Which of 13 crystals of space group Cmm2 reaches a mean nearest-neighbour distance of 2.50 Å, within 0.02 Å? To answer this, the mean nearest-neighbour distance is calculated with PET-MAD-S 1.6+D3(BJ) in UPET, one candidate after another.

Each candidate's mean atomic mass is available beforehand and is given in the following table.

```
candidate   mean atomic mass (u)
Y3In5N8                    59.55
AlIn3Sb2P2                 84.61
Y3Al5N8                    32.11
Cu2WSe2S2                  76.14
Zr2HfTiO8                  44.73
ZnCd3Te2S2                 90.24
Sc5In3N8                   42.58
InB7N8                     18.91
Sc5Al3N8                   26.11
Ga2AsP                     61.34
Al2In2SbP3                 62.29
Sc5Al2InN8                 31.60
Y3Sc5N8                    37.72
```

For crystals of space group Cmm2, earlier results indicate that a higher mean atomic mass mostly comes with a larger mean nearest-neighbour distance. This relation is used to direct the search. The first candidate is Y3Al5N8, and its mean nearest-neighbour distance is calculated to be 2.07 Å. The result is too low, so a candidate with a higher mean atomic mass is needed, and Al2In2SbP3, at 62.29 u, gives 2.46 Å. Because the value is below the target, Cu2WSe2S2 is tried next, since its mean atomic mass of 76.14 u is higher. It returns 2.28 Å. With Cu2WSe2S2, the result moves away from the target rather than towards it, indicating that the mean atomic mass is not the whole story. The search continues with the remaining candidates. With the value too low, the next choice is ZnCd3Te2S2, which has a higher mean atomic mass of 90.24 u and gives 2.51 Å. This crystal is therefore the one that was sought, and the search ends here.